Adjusting biaxial strain in the (0001) plane to obtain a given mean nearest-neighbour distance for Zn3CdHgS5 (R3m)

At which biaxial strain in the (0001) plane does the mean nearest-neighbour distance of Zn3CdHgS5 (R3m) come to 2.3779 Å, within 0.0009 Å? I settle this with PBEsol calculations in VASP. The protocol allows runs at -1.6, -0.8, 0, +0.8 and +1.6 % and at no other settings.

I begin with a run at +1.6 % and obtain 2.3815 Å. The last run left the value too high. Given that stretching a crystal usually moves its atoms apart, the next setting should be 0 %. With it I get 2.3733 Å. The linear estimate from the last two runs is about +0.90 %. The closest setting is +0.8 %. It gives 2.3776 Å. This is close enough to 2.3779 Å, so no further run is needed.

I list the complete sequence of runs below, in the order in which I performed them.

| strain (%) | mean nearest-neighbour distance (Å) |
|---|---|
| 1.6 | 2.3815 |
| 0 | 2.3733 |
| 0.8 | 2.3776 |